GaN (zinc blende): determination of the thickness of a film with (110) faces that yields a target mean nearest-neighbour distance

For GaN (zinc blende), the thickness of a film with (110) faces is varied until the mean nearest-neighbour distance comes within 0.002 Å of 1.873 Å, with each setting calculated in VASP 6.6.1 at the PBEsol level. Only the settings 4.8, 6.4, 8 and 9.6 Å are available for runs.

The initial setting is 6.4 Å, for which the calculation gives 1.884 Å. Because a single run gives no indication of how the setting should be changed to lower the value, a second run is performed at 8 Å. The result is 1.900 Å. To reverse the last change, which led away from the target, the next run is placed at 4.8 Å. The result is 1.872 Å. The target is thereby met within the tolerance, so no further runs are made.